Target: a density of states near the Fermi level of 1.118 states/eV per atom, within 0.030 states/eV per atom. Candidates: 12 films with (11-20) faces that contain hafnium. Method: PBEsol in VASP, one crystal per run.

The table below lists the mean nearest-neighbour distance of each candidate, taken from earlier calculations.

```
candidate,crystal structure,film,mean nearest-neighbour distance (Å)
HfTa(11-20),R-3m,9.1 Å,2.840
HfWC(11-20),P3m1,4.6 Å,2.086
Hf2TiCN2(11-20),P3m1,4.7 Å,2.129
Hf4CN3(11-20),R-3m,6.4 Å,2.142
SrHfSb2(11-20),R-3m,6.3 Å,2.943
HfTaCN(11-20),R3m,4.7 Å,2.150
HfSe(11-20),WC type,3.5 Å,2.703
HfNbCN(11-20),P3m1,7.7 Å,2.124
HfSn(11-20),R-3m,8.0 Å,2.964
Hf3Be2Sn5(11-20),–,"8 Å, Be at the surface",2.796
HfTiSi2(11-20),R-3m,5.7 Å,2.510
Mg2Zr5Hf3(11-20),–,"8 Å, Mg at the surface",3.029
```

In earlier results for films with (11-20) faces that contain hafnium, candidates with a larger mean nearest-neighbour distance mostly showed a higher density of states near the Fermi level. That trend guides the selection here.

Run 1: HfNbCN(11-20), giving 0.624 states/eV per atom.

That is below the target, so the next candidate should have a larger mean nearest-neighbour distance: HfSe(11-20), whose mean nearest-neighbour distance is 2.703 Å. It gives 1.293 states/eV per atom.

The last two results, joined by a straight line, indicate a mean nearest-neighbour distance of about 2.552 Å. The next candidate is therefore HfTiSi2(11-20), whose mean nearest-neighbour distance of 2.510 Å is closest, and the calculation gives 0.823 states/eV per atom.

Result of the search: no match. The values computed so far, read against the search rule, place the required mean nearest-neighbour distance between 2.510 Å and 2.703 Å. None of the candidates we have not yet tried lies in that range. The value for HfSe(11-20), 1.293 states/eV per atom, was the closest.